Finding the biaxial strain in the (0001) plane that gives WSeS (P-6m2) a chosen mean nearest-neighbour distance

For WSeS (P-6m2) we are looking for the biaxial strain in the (0001) plane that gives a mean nearest-neighbour distance of 2.4661 Å, with a tolerance of 0.0009 Å. The calculations use PBE+D3(BJ) in GPAW. The settings we can run are -1, 0, +1 and +2 %, and those are the only ones available to us.

First we try 0 %. The result is 2.4715 Å.

Here the physics tells us where to go: stretching a crystal usually moves its atoms apart. Our value is too high, so we step to −1 % and get 2.4656 Å.

That is within the tolerance, and the search stops after two runs.

Between the runs, we can interpolate: exactly 2.4661 Å would come at about −0.92 %.